Going through point defects in crystals that contain oxygen to match a change in volume per atom

We're looking through 11 point defects in crystals that contain oxygen for a change in volume per atom of 5.134 %, with a tolerance of 0.300 %. The change in volume per atom of each candidate is calculated with PET-OMat-S in UPET as we go. The table below lists the distance to the site's neighbours of each candidate, known from earlier calculations.

```
candidate	crystal structure	defect	mean distance to neighbours (Å)
Ba2ZrSnO6	P4/mmm	16.7% N	2.1302
Cu2O	Pn-3m	12.5% Mg	1.9326
LiZn3SbO6	R-3c	Pt-doped, cell of 44 atoms	2.3925
Sr2SnO4	Cmce	P-doped, cell of 28 atoms	2.5561
Mg2BiAsO6	Cmcm	8.33% P	2.2045
SrGe2PbO6	P4/mmm	Na-doped, cell of 40 atoms	2.7417
MgSnO3	R-3	Si-doped, cell of 40 atoms	1.8603
Ba4Zr2HfTiO12	I4mm	4.17% N	2.0921
LuBi2ClO4	P4/mmm	12.5% Ti	1.9262
Hf2WMoO10	Cm	Nb-doped, cell of 28 atoms	2.0359
InCu3O2	R-3m	Zn-doped, cell of 24 atoms	1.9510
```

Here is what guides the choice: among point defects in crystals that contain oxygen, a larger distance to the site's neighbours mostly goes with a larger change in volume per atom, going by earlier results. Starting with Cu2O with 12.5% Mg, we get a change in volume per atom of 3.650 %. Below the target. Next is Nb-doped Hf2WMoO10, whose distance to the site's neighbours is larger at 2.0359 Å, giving 0.284 %. Here the rule of thumb fails, since Nb-doped Hf2WMoO10 ends up further from the target, so something besides the distance to the site's neighbours plays a part. To raise the result, we look for a crystal with a larger distance to the site's neighbours. Pt-doped LiZn3SbO6, at 2.3925 Å, gives 2.553 %. This undershoots. The search turns to P-doped Sr2SnO4, whose distance to the site's neighbours is larger at 2.5561 Å. The result is 5.266 %. Here we have it: this crystal is the one we wanted.